Target for Fe2Co3Ni3 (P4mm): an in-plane stress of 4.635 GPa, within 0.700 GPa. I vary the biaxial strain in the (001) plane and calculate each setting with MACE-MPA-0 in MACE. My calculations are restricted to -3, -1.5, +1.5 and +3 %, so the answer has to come from those runs.

At −1.5 % the first run gives −3.532 GPa. The value so far is too low. Since more stretching needs more tensile stress, I moved to +1.5 %, which gives 2.530 GPa. The linear estimate from the last two runs is about +2.5 %. Nearest setting available: +3 %. Result: 4.591 GPa. That is within the tolerance, so I stop here after three runs.